The aim was a density of states near the Fermi level of 1.334 states/eV per atom for LaCeCd3Pb3 (P-4m2), within 0.010 states/eV per atom, by varying the biaxial strain in the (100) plane. Calculations used PBEsol in GPAW. Only -2.4, -1.2, 0, +1.2 and +2.4 % are available as settings for the runs.

We started at 0 %. This gives 1.287 states/eV per atom.

Since the result is too low, we tried +2.4 % to see the trend. It gives 1.392 states/eV per atom.

A straight line through the last two runs points to about +1.1 %. The run at +1.2 %, the nearest setting, gives 1.336 states/eV per atom.

This lies within the tolerance, which ends the search after three runs.